## Finding the pressure that gives TiGe2O6 (C222) its desired band gap

At which pressure does the band gap of TiGe2O6 (C222) reach 7.31 eV, within 0.03 eV? Calculations with GLLB-SC in GPAW are used to answer this question. Before these calculations, the structures were relaxed with a different method, PBEsol. Within this study, a crystal can be computed at 0, 2.5, 5 and 7.5 GPa only.

An initial run is made at 0 GPa, and it gives 6.81 eV. Since the first run already used an extreme setting and its result came out too low, there was no choice about the direction of the next step. That step was 2.5 GPa, with a result of 7.06 eV. On a linear estimate from the last two runs, the target lies near 5.0 GPa. The nearest setting on offer is 5 GPa, with a result of 7.22 eV. Drawing a straight line through the last two points places the target near 6.4 GPa. The run is made at 7.5 GPa, the nearest possible setting, and returns 7.31 eV. The value is acceptably close to 7.31 eV, and no further runs are required.